We look for the biaxial strain in the (001) plane at which Ge2Pb2Te3Se3 (Cm) has a mean nearest-neighbour distance of 2.8330 Å, within 0.0002 Å. The runs use rVV10 in the unnamed plane-wave code. Calculations exist for -3, -1.5, 0, +1.5 and +3 % and for no other settings.

The first run, at 0 %, gives 2.8295 Å. Because stretching a crystal usually moves its atoms apart, a result that is too low calls for a move toward +3 %. That run gives 2.8337 Å.

At 0 % and +3 % the value is on opposite sides of the target. A run at +1.5 % gives 2.8331 Å. The value is close enough. The search ends after three runs.